**A screen of crystals that contain silicon by density**

We look for a crystal with a density of 9.103 g/cm³, allowing 0.200 g/cm³, among 10 crystals that contain silicon. One candidate at a time is calculated with MACE-MPA-0 in MACE 0.3.16. The mean atomic mass of each candidate is already known and is listed in the table below.

\begin{tabular}{lrr}
\hline
candidate & structure & mean atomic mass (u) \\
\hline
Si3CO8 & C2 & 18.69 \\
Si3Ge3N8 & Cc & 29.59 \\
SiSn & Amm2 & 73.40 \\
Si12SnC3 & P3m1 & 30.74 \\
ZrPtSi2 & Pmn2\_1 & 85.62 \\
Ti2SiGe & C2/m & 49.11 \\
FeSi3 & Fm-3m & 35.02 \\
CdSi2SnO7 & C2 & 36.30 \\
Si9Sn & Cm & 37.15 \\
HfCo3Si4 & Pm & 58.45 \\
\hline
\end{tabular}

To choose among the candidates, we use what earlier results for crystals that contain silicon show: a higher mean atomic mass mostly comes with a higher density.

The first calculation, for Si3Ge3N8, gives a density of 4.205 g/cm³.

Because this is too low, we try SiSn, which has a higher mean atomic mass (73.40 u), and obtain 4.430 g/cm³.

The result falls short, and the next choice is ZrPtSi2, whose mean atomic mass of 85.62 u is higher. It yields 9.044 g/cm³.

This is close enough to 9.103 g/cm³, so this crystal is the answer to the search.